Using VASP and SCAN, we search for the biaxial strain in the (0001) plane at which Sn3N4 (P6_3/m) reaches a volume per atom of 16.62 Å³ within 0.03 Å³. Calculations are available only at the following settings: -3, -2, -1 and 0 %.

Starting at -3 %, the calculation yields 15.96 Å³. Recall that stretching a crystal usually gives it more volume. The value so far being too low, the next run takes -2 %, and the result is 16.18 Å³.

Drawing a straight line through the last two points gives an estimate of about 0.0 %. We run the nearest setting, 0 %, and get 16.64 Å³. The search ends at 0 % with 16.64 Å³, after three runs.